The question here is which thickness of a film with (11-20) faces gives GaInSbAs (P3m1) an ionisation energy of 4.750 eV, to within 0.020 eV. Calculations with PBEsol, run in SIESTA, are used to answer it. We can perform runs at 4.3, 6.4, 8.6 and 10.7 Å, but at no other settings.

We begin at 8.6 Å, which yields 4.843 eV. The result exceeds the target. With only one run the direction is unclear, so 4.3 Å is tried as a second point and gives 5.149 eV. Since the step led away from the target, the direction is reversed and 10.7 Å is tried. It yields 4.746 eV. The result lies close enough to the target of 4.750 eV, and the search stops after three runs.